Using PBEsol in the unnamed code, I look for the isotropic strain at which the volume per atom of TlBiS2 (R-3m) equals 27.12 Å³, within 0.10 Å³. Keep in mind that the calculations cover just 0, +0.6, +1.2, +1.8, +2.4 and +3 %. Values in between were not computed.

My first run, at 0 %, gives 26.13 Å³. With the value too low, I look at what we know: a stretched lattice has more volume per atom. This points me to +1.8 %, and that run gives 27.57 Å³. A straight line through the last two runs reaches the target at about +1.24 %. The nearest setting available is +1.2 %, and it gives 27.08 Å³. The result lies within the tolerance, so I am done after three runs.